The task is to find one of 10 crystals that contain nitrogen whose volume per atom is 9.66 Å³, within 0.20 Å³. The volume per atom is obtained from calculations with RPBE+D3(BJ) in VASP, made for a single candidate at a time. The mean atomic mass is already known for every candidate and is listed in the table below.

| candidate | structure | mean atomic mass (u) |
|---|---|---|
| TaN | rock salt | 97.48 |
| GaN | zinc blende | 41.87 |
| GaN | rock salt | 41.87 |
| TaN | WC type | 97.48 |
| BN | R3m | 12.41 |
| BN | wurtzite | 12.41 |
| AlN | zinc blende | 20.49 |
| GaN | wurtzite | 41.87 |
| BN | P6_3/mmc | 12.41 |
| BN | zinc blende | 12.41 |

In earlier results for crystals that contain nitrogen, the mean atomic mass and the volume per atom have mostly risen together, so that a higher mean atomic mass points to a larger volume per atom. This serves as a guide for the search.

1. We begin with BN (P6_3/mmc), for which the calculation gives 8.25 Å³.
2. Since the result falls short of the target, we turn to a higher mean atomic mass and take GaN (zinc blende), with 41.87 u, which gives 10.82 Å³.
3. The last two results, read as a straight line, place the target at a mean atomic mass of about 28.57 u. This points to AlN, the nearest of the remaining candidates at 20.49 u, which gives 9.76 Å³.

With this value inside the tolerance, the crystal in question has been found.